The task: among 10 crystals of the CsCl type, find one with a bulk modulus of 71.5 GPa, give or take 3.0 GPa. Each candidate is calculated separately with vdW-DF-C09, using SIESTA.

From earlier calculations we already know the volume per atom of every candidate:

| candidate | volume per atom (Å³) |
|---|---|
| CdAg | 18.1 |
| LiLa | 27.7 |
| LaCu | 22.4 |
| LaAu | 25.0 |
| LaAg | 25.7 |
| WMo | 15.6 |
| LaZn | 24.9 |
| ScAg | 19.2 |
| MgAg | 17.8 |
| ZnAg | 15.1 |

For crystals of the CsCl type, earlier results show the volume per atom and the bulk modulus mostly moving in opposite directions, so a larger volume per atom suggests a lower bulk modulus. That guides our choice. We start with LaCu, which gives 56.5 GPa. This is too low, so a crystal with a smaller volume per atom is chosen next: CdAg, with a volume per atom of 18.1 Å³. It gives 102.7 GPa. That's above the target. Next is ScAg, whose volume per atom is larger at 19.2 Å³, and it gives 96.1 GPa. At this point the exercise has a clear outcome. Following the rule, the wanted crystal should have a volume per atom from 19.2 Å³ to 22.4 Å³, but no untried candidate lies in that interval. Of the crystals we did compute, LaCu came nearest, with 56.5 GPa. In all, the search took three runs.